At which biaxial strain in the (100) plane does the mean nearest-neighbour distance of ZrNiSi2 (Pmc2_1) reach 2.455 Å, to within 0.001 Å? Calculations with r2SCAN in VASP 6.6.1 are used to find out. Calculations can be run only at the following settings: 0, +0.5, +1 and +1.5 %.

At 0 %, the starting point, the result is 2.442 Å. So far the result is too low. Given that stretching a crystal usually moves its atoms apart, the setting on the side indicated is +0.5 %, and it yields 2.448 Å. A straight line through the last two runs reaches the target at about +1.08 %. The nearest available setting is +1 %, which gives 2.455 Å. That is close enough to the target to count, and the search ends here.